**Finding the biaxial strain in the (001) plane that gives WS3 (ReO3 type) its wanted mean nearest-neighbour distance**

At which biaxial strain in the (001) plane does the mean nearest-neighbour distance of WS3 (ReO3 type) reach 2.333 Å, within 0.002 Å? Calculations with PBEsol in Quantum ESPRESSO answer this. The available runs use 0, +1.5, +3 and +4.5 %, and nothing lies in between.

The search begins at 0 %, which gives 2.321 Å. The current result is too low. Since stretching a crystal usually moves its atoms apart, the next run moves to +3 %, which gives 2.344 Å. The last two runs, joined by a straight line, point to about +1.6 %. At +1.5 %, the nearest available setting, we find 2.332 Å. This lies within the tolerance, so the search stops after three runs.